Target for this search: an ionisation energy of 4.9 eV, within 0.1 eV, among 15 films with (100) faces. The candidates are calculated one by one with HSE06@PBE in GPAW 26.7.0. All calculations start from geometries relaxed with PBEsol.

The candidates and their band gap, as obtained in earlier calculations, are as follows.

| candidate | crystal structure | film | band gap (eV) |
|---|---|---|---|
| LiGaS2(100) | Pna2_1 | 9.8 Å | 3.615 |
| AlB2N3(100) | I-4m2 | 8.1 Å | 2.794 |
| MgZnHgTe3(100) | Imm2 | 6.7 Å | 2.026 |
| InAlN2(100) | Pna2_1 | 14.3 Å | 2.143 |
| Hf2SO3(100) | – | 10 Å, S at the surface | 2.627 |
| Al3In2AsP4(100) | Imm2 | 8.0 Å | 2.055 |
| Mg2HgTe2Se(100) | Imm2 | 4.5 Å | 2.610 |
| Al3Sb2P(100) | Imm2 | 4.2 Å | 2.300 |
| ZrGeO4(100) | Cmmm | 13.1 Å | 2.861 |
| Zn2GeSn2O8(100) | C2/m | 10.4 Å | 3.604 |
| Ta2O5(100) | Pmmn | 3.8 Å | 4.827 |
| Al4GaAs5(100) | Imm2 | 4.0 Å | 2.534 |
| Te8Se(100) | C2 | 14.8 Å | 0.903 |
| Al2InP3(100) | I-4m2 | 7.9 Å | 1.980 |
| NbGaO4(100) | I-4m2 | 5.7 Å | 3.906 |

Previous results for films with (100) faces point to a common tendency, namely that a larger band gap mostly accompanies a higher ionisation energy. This informs the choice.

Starting with Mg2HgTe2Se(100), the result was 6.0 eV. The result exceeds the target. The next candidate is therefore Al2InP3(100), whose band gap is smaller at 1.980 eV. Its result was 5.9 eV. As the value is too high, the search moved to a smaller band gap, choosing Te8Se(100) (0.903 eV). The calculation gave 4.9 eV. The result matches the target of 4.9 eV, so this is the crystal that was looked for. The search took three runs.